Fe2CoNi (Pmmm): choosing the biaxial strain in the (001) plane to reach a target net spin moment per atom

The question here is at which biaxial strain in the (001) plane the net spin moment per atom of Fe2CoNi (Pmmm) reaches 1.365 μB, within 0.010 μB. We answer it with LDA calculations in GPAW. Keep in mind that calculations can be run only at -2, -1, 0, +1 and +2 %, so the answer has to be one of these settings.

The first run, at 0 %, gives 1.193 μB. The value is below the target. With only one point we cannot tell the direction, so we try -2 % next and get 1.127 μB. We reverse direction and run at +1 %, which gives 1.269 μB. From the last two runs, a linear estimate gives about +3.0 %. At +2 %, the nearest available setting, the result is 1.368 μB. This is within the tolerance, so the search ends here.